## Finding a target strain normal to the plane for GaP (wurtzite) by varying the biaxial strain in the (0001) plane

Our question is simple to state: what biaxial strain in the (0001) plane brings the strain normal to the plane of GaP (wurtzite) to -0.6 %, to within 0.1 %? Calculations with LDA in GPAW 26.7.0 will tell us. Runs are available at -1.5, -0.75, +0.75 and +1.5 % and at no other settings.

To begin, we try +0.75 %. The result is -0.3 %. The result is too high, and a crystal that is stretched in a plane usually gets thinner across it. Following that, we choose +1.5 % for the next run and obtain -0.6 %. This lies within the tolerance, so we are done.